A worked search through point defects in crystals that contain molybdenum for a given change in volume per atom

The question is which of 14 point defects in crystals that contain molybdenum has a change in volume per atom of 1.35 %, within 0.20 %. It is answered by calculating the change in volume per atom of the candidates one by one, with EAM in LAMMPS 22 Jul 2025. Earlier calculations have provided the distance to the site's neighbours of all candidates. They are collected in the following table.

<table>
<tr><th>candidate</th><th>crystal structure</th><th>defect</th><th>mean distance to neighbours (Å)</th></tr>
<tr><td>W2Mo</td><td>I4/mmm</td><td>Fe-doped, cell of 27 atoms</td><td>2.7076</td></tr>
<tr><td>TiMo7</td><td>Cmmm</td><td>Ta-doped, cell of 32 atoms</td><td>2.7350</td></tr>
<tr><td>TiTaMo2</td><td>Heusler</td><td>Mg-doped, cell of 32 atoms</td><td>2.8167</td></tr>
<tr><td>PtMo3</td><td>Pm-3n</td><td>25% Au</td><td>2.8340</td></tr>
<tr><td>TiMo</td><td>CsCl type</td><td>Zr-doped, cell of 32 atoms</td><td>2.8033</td></tr>
<tr><td>WMo4</td><td>C2/m</td><td>6.25% Ta</td><td>2.7377</td></tr>
<tr><td>WMo</td><td>CsCl type</td><td>12.5% Pb</td><td>2.8827</td></tr>
<tr><td>TaW3Mo2</td><td>Cm</td><td>16.7% Zr</td><td>2.7786</td></tr>
<tr><td>WMo7</td><td>Im-3m</td><td>Au-doped, cell of 32 atoms</td><td>2.7374</td></tr>
<tr><td>TaCo3Ni3Mo</td><td>Amm2</td><td>Ti-doped, cell of 32 atoms</td><td>2.6146</td></tr>
<tr><td>W3Mo</td><td>Cmmm</td><td>16.7% Zr</td><td>2.8337</td></tr>
<tr><td>TaMo5</td><td>Cmmm</td><td>10% Pb</td><td>2.8649</td></tr>
<tr><td>Ta5W4Mo</td><td>P4/mmm</td><td>Zr-doped, cell of 40 atoms</td><td>2.8327</td></tr>
<tr><td>TaWMo2</td><td>P2/m</td><td>12.5% Zr</td><td>2.8013</td></tr>
</table>

Among point defects in crystals that contain molybdenum, a larger distance to the site's neighbours has mostly been found together with a larger change in volume per atom in earlier results. The search is guided by this rule.

First, Au-doped WMo7 is calculated, and a value of 0.41 % is found.

A larger distance to the site's neighbours should bring the value up, so TaW3Mo2 with 16.7% Zr is chosen, with 2.7786 Å. Its result is 0.43 %.

The result lies below the target. For this reason Mg-doped TiTaMo2 is taken next, as its distance to the site's neighbours is larger (2.8167 Å). A value of 0.66 % is obtained.

The value is too low. The next candidate is therefore PtMo3 with 25% Au, whose distance to the site's neighbours of 2.8340 Å is larger, and 0.81 % is found for it.

This result is too low, so a crystal with a larger distance to the site's neighbours is chosen next: TaMo5 with 10% Pb, whose distance to the site's neighbours is 2.8649 Å. It gives 7.72 %.

Here a search is seen to end without a result. The guiding rule and the values obtained so far suggest that the wanted distance to the site's neighbours lies between 2.8340 Å and 2.8649 Å. However, no remaining candidate has a distance to the site's neighbours in this window, so no further run is made. The closest value, 0.81 %, belongs to PtMo3 with 25% Au.